This search looks for a crystal with an effective hole mass of 0.29 mₑ, within 0.03 mₑ, among 10 crystals that contain aluminium. The effective hole mass is calculated with PBE in ABINIT 10.8.3, one candidate at a time.

Earlier calculations provide the starting data. The table lists the band gap for each candidate.

| candidate | structure | band gap (eV) |
|---|---|---|
| AlGa2AsPN | C222_1 | 0.7 |
| Y2AlGaO6 | R-3 | 4.8 |
| Al3InP4 | Cm | 1.7 |
| AlGa2BP4 | Pm | 0.8 |
| Al5GaSb6 | P3m1 | 0.6 |
| YSc2AlN4 | Cm | 0.5 |
| Sr2AlSbO6 | Fm-3m | 1.9 |
| Al6SbAs2P3 | P3m1 | 0.4 |
| Al3GaP2N2 | Pm | 0.6 |
| Al5InP6 | P31m | 1.9 |

In earlier results for crystals that contain aluminium, the band gap and the effective hole mass mostly rise together. Candidates with a larger band gap are therefore expected to have a larger effective hole mass. This guides the choice.

The search begins with AlGa2AsPN, which gives an effective hole mass of 0.66 mₑ.

This result is too high. The next candidate therefore has a smaller band gap. It is Al6SbAs2P3, with a band gap of 0.4 eV. Its result is 0.28 mₑ.

Its result matches the target of 0.29 mₑ within the tolerance. This crystal is the one sought.